Using UPET 0.3.1 with PET-OMat-S+D3(BJ), runs for PtSn2Se6 (P-3m1) at different values of pressure are made until the lattice parameter c comes within 0.060 Å of 15.456 Å. We can run at 0, 1.5, 3, 4.5 and 6 GPa, with nothing in between.

The search starts at 6 GPa, which gives 15.312 Å.

Current result is too low, and pressure usually shortens the lattice parameters. That points to 3 GPa, which comes out at 15.719 Å.

The target should fall at about 4.9 GPa, going by a straight line through the last two runs. 4.5 GPa is the nearest available choice and gives 15.486 Å.

This meets the tolerance. Search finished.